The task is to pick, from 9 crystals that contain phosphorus, a crystal whose band gap is 0.522 eV, within 0.060 eV. The band gap is computed with PBE+D3(BJ) in CP2K 2026.2, one candidate after another. All structures used here come from an earlier relaxation with PBE. As a guide, the mean atomic mass of all candidates is listed here.

| candidate | structure | mean atomic mass (u) |
|---|---|---|
| Al8GaInP10 | Cm | 36 |
| AlGa3B2P6 | Cm | 37 |
| Ga5AsP4 | Cm | 55 |
| Al5GaP6 | Cm | 33 |
| GaPO4 | P3_121 | 27 |
| AlGa2P3 | P3m1 | 43 |
| Ga3In4P7 | R3m | 63 |
| AlGa3Sb2P2 | Pmm2 | 68 |
| AlIn4P5 | I-4 | 64 |

Among crystals that contain phosphorus, the earlier results show a trend: a higher mean atomic mass mostly comes with a smaller band gap. This tells us where to look.

The first candidate is Al5GaP6, with a band gap of 1.888 eV. The value is above the target. A crystal with a higher mean atomic mass is needed, so I took Ga5AsP4 (mean atomic mass of 55 u), and it gives 1.189 eV. That is too high, so the next candidate should have a higher mean atomic mass: Ga3In4P7, with 63 u. It gives 0.491 eV. So this is the one, and the search ends after three runs.